## The ionisation energy of films that contain magnesium and the search for a wanted value

The task is to find one of 10 films that contain magnesium whose ionisation energy is 3.39 eV, within 0.20 eV. The ionisation energy is obtained from calculations with SCAN in VASP, made for a single candidate at a time. All structures had first been relaxed with PBEsol, and the present calculations were carried out on these relaxed structures. For each of the candidates, the band gap has been determined in previous calculations. The values are as follows.

```
candidate	crystal structure	film	band gap (eV)
LiMgN(101)	–	12 Å, Li at the surface	1.56
Mg2AsI(11-20)	P3m1	8.2 Å	1.70
Mg3H2I2Cl2(100)	–	7 Å, I at the surface	2.87
MgGeN2(11-20)	P3m1	9.6 Å	1.04
Mg3H2Cl4(100)	–	7 Å, Cl at the surface	5.05
MgGeAs2(010)	Pna2_1	12.6 Å	1.25
MgWO4(110)	I4_1/amd	9.5 Å	4.33
Mg2Ge(111)	antifluorite	7.3 Å	0.95
Mg2OsH6(111)	Fm-3m	3.8 Å	4.23
Li3Mg4AgN4(101)	–	12 Å, Ag at the surface	0.28
```

Previous calculations on films that contain magnesium indicate that the ionisation energy is mostly higher where the band gap is larger. This relation, limited to films that contain magnesium, is used to choose the next candidate.

The search starts with Mg3H2Cl4(100), and the result is 7.78 eV. The value is above the target, and the next candidate is therefore Mg2Ge(111), whose band gap of 0.95 eV is smaller. Its result is 3.44 eV. Mg2Ge(111) meets the target with 3.44 eV, after two runs in all.